Finding the share of Sn replaced by Pb that gives SnTe (rock salt) a chosen volume per atom

The question here is at which share of Sn replaced by Pb the volume per atom of SnTe (rock salt) reaches 32.94 Å³, to within 0.10 Å³. We answer it with r2SCAN+rVV10 calculations in the unnamed plane-wave code. We can run calculations at 0, 25, 50, 75 and 100 % and at no other settings.

A first calculation at 25 % yields 32.36 Å³. Too low, then, and with one run there is no telling which direction helps. A run at 0 % follows and yields 31.71 Å³. A straight line through the last two runs reaches the target at about 47 %. The nearest available setting is 50 %, which gives 33.00 Å³. The result lies within the tolerance, which ends the search after three runs.